**Selecting from sheets that contain vanadium a crystal of given maximum atomic spin moment**

Calculations with SIESTA 5.4.2, using WC, are performed candidate by candidate in order to find which of 8 sheets that contain vanadium has a maximum atomic spin moment of 1.167 μB, within 0.040 μB.

For each candidate the mean nearest-neighbour distance has been computed before, and the results are set out here.

| candidate | mean nearest-neighbour distance (Å) |
|---|---|
| TaVSe2S2 | 2.439 |
| V2SnS6 | 2.411 |
| V2Br3ClF2 | 2.221 |
| V2Br3F3 | 2.183 |
| HfVSe2S2 | 2.465 |
| V2Br3Cl3 | 2.425 |
| V2Br3Cl2F | 2.267 |
| VSe2 | 2.497 |

Which candidate to try is decided with reference to sheets that contain vanadium, for which earlier work shows that a larger mean nearest-neighbour distance is mostly accompanied by a smaller maximum atomic spin moment. First in line is V2Br3Cl3, with a calculated maximum atomic spin moment of 1.958 μB. To lower the result, a candidate with a larger mean nearest-neighbour distance is needed, and VSe2 (2.497 Å) is calculated next, giving 0.855 μB. A straight line through the last two results puts the target at a mean nearest-neighbour distance of about 2.477 Å. Of the remaining candidates, HfVSe2S2 comes nearest (2.465 Å), and it gives 1.157 μB. The target of 1.167 μB is reached by HfVSe2S2, at 1.157 μB, after three runs in all.